**Finding the right longitudinal speed of sound among crystals that contain nickel**

We look for a longitudinal speed of sound of 3.91 km/s, within 0.05 km/s, among 11 crystals that contain nickel. The longitudinal speed of sound is calculated with PET-OMat-S in UPET, one candidate at a time.

We already know the volume per atom of each candidate from earlier calculations:

```json
[
  {"candidate": "InNiSn", "structure": "half-Heusler", "volume per atom (Å³)": 20.17},
  {"candidate": "Ga2FeNi5N2", "structure": "I4/mmm", "volume per atom (Å³)": 10.80},
  {"candidate": "Hf2TiNiSi4", "structure": "Pm", "volume per atom (Å³)": 15.75},
  {"candidate": "Al2NiPt5", "structure": "I4/mmm", "volume per atom (Å³)": 14.51},
  {"candidate": "Co2NiCu", "structure": "Pmm2", "volume per atom (Å³)": 11.07},
  {"candidate": "Ni2Pt2SiGe3", "structure": "Pm", "volume per atom (Å³)": 14.84},
  {"candidate": "Fe5CoNi4", "structure": "C2/m", "volume per atom (Å³)": 11.22},
  {"candidate": "CoNi2PdPt", "structure": "Pc", "volume per atom (Å³)": 12.93},
  {"candidate": "Cs2ZrNi3F12", "structure": "R-3m", "volume per atom (Å³)": 17.09},
  {"candidate": "Ni3Pd", "structure": "R-3m", "volume per atom (Å³)": 12.09},
  {"candidate": "CoNi4Pd2Pt", "structure": "P4mm", "volume per atom (Å³)": 12.64}
]
```

Earlier results give us a rule of thumb for crystals that contain nickel. When the volume per atom is larger, the longitudinal speed of sound is mostly lower. This guides which candidate we try.

Our first calculation is for Ni2Pt2SiGe3. It gives 4.43 km/s. Too high. The next candidate should have a larger volume per atom. We choose Cs2ZrNi3F12, whose volume per atom is 17.09 Å³, and get 4.33 km/s. We are above the target. So we look for a larger volume per atom. InNiSn, at 20.17 Å³, gives 3.93 km/s. That is close enough to 3.91 km/s. This crystal is the one we wanted.